Target: a Debye temperature of 382 K, within 10 K. Candidates: 10 crystals that contain nickel. Method: r2SCAN in VASP, one crystal per run.

From earlier calculations, the mean nearest-neighbour distance of each candidate is already known:

| candidate | structure | mean nearest-neighbour distance (Å) |
|---|---|---|
| YNiSb | half-Heusler | 2.74 |
| Ni3Sn | Cu3Au type | 2.61 |
| NiPd | P4/mmm | 2.61 |
| NiO | rock salt | 2.09 |
| MnNi3 | Cu3Au type | 2.51 |
| VNi2 | Immm | 2.50 |
| TiAlNi2 | Heusler | 2.53 |
| K4NiPdAs4 | C2/m | 2.75 |
| NiPd2Sn | P4/mmm | 2.77 |
| NiAu3 | Cu3Au type | 2.82 |

In earlier results for crystals that contain nickel, candidates with a larger mean nearest-neighbour distance mostly showed a lower Debye temperature. That trend guides the selection here.

Run 1: YNiSb, giving 351 K.

To bring the value up toward the target, we try a smaller mean nearest-neighbour distance. NiPd, at 2.61 Å, gives 384 K.

That result is within the tolerance, so this crystal is the one sought.